# Films with (110) faces screened by maximum atomic spin moment

Here 12 films with (110) faces are searched for a maximum atomic spin moment of 0.7 μB, within 0.1 μB. RPBE runs in SIESTA take them one after another. The crystal structures were relaxed beforehand with PBE. Below, the density of states near the Fermi level of each candidate, taken from earlier calculations.

<table>
<tr><th>candidate</th><th>crystal structure</th><th>film</th><th>DOS within 0.2 eV of the Fermi level (states/eV per atom)</th></tr>
<tr><td>Fe2CoNi(110)</td><td>Pmmm</td><td>8.2 Å</td><td>1.16</td></tr>
<tr><td>MnZnPd2(110)</td><td>Pmmm</td><td>6.7 Å</td><td>0.39</td></tr>
<tr><td>Ti2MnCo(110)</td><td>P4/mmm</td><td>8.4 Å</td><td>0.78</td></tr>
<tr><td>Fe4Ni3(110)</td><td>C2/m</td><td>3.9 Å</td><td>1.05</td></tr>
<tr><td>VCo2Si(110)</td><td>Heusler</td><td>4.0 Å</td><td>0.82</td></tr>
<tr><td>MnNi2Sn(110)</td><td>Heusler</td><td>8.6 Å</td><td>0.64</td></tr>
<tr><td>FeNi(110)</td><td>P4mm</td><td>7.1 Å</td><td>1.07</td></tr>
<tr><td>NiAu2Pd(110)</td><td>P4/mmm</td><td>6.2 Å</td><td>1.29</td></tr>
<tr><td>Cr3Se4(110)</td><td>C2/m</td><td>3.5 Å</td><td>0.49</td></tr>
<tr><td>ZrCrRu2(110)</td><td>P4/mmm</td><td>6.7 Å</td><td>1.42</td></tr>
<tr><td>VPtSi(110)</td><td>half-Heusler</td><td>8.2 Å</td><td>0.70</td></tr>
<tr><td>CrAu4(110)</td><td>I4/m</td><td>9.3 Å</td><td>0.40</td></tr>
</table>

The choice rests on earlier results for films with (110) faces. There, the maximum atomic spin moment is mostly smaller where the density of states near the Fermi level is higher.

To begin, MnZnPd2(110) was calculated. It gives 4.3 μB.

Too high. A crystal with a higher density of states near the Fermi level comes next: NiAu2Pd(110), at 1.29 states/eV per atom. It gives 0.7 μB.

Done in two runs: this crystal is the one that was looked for.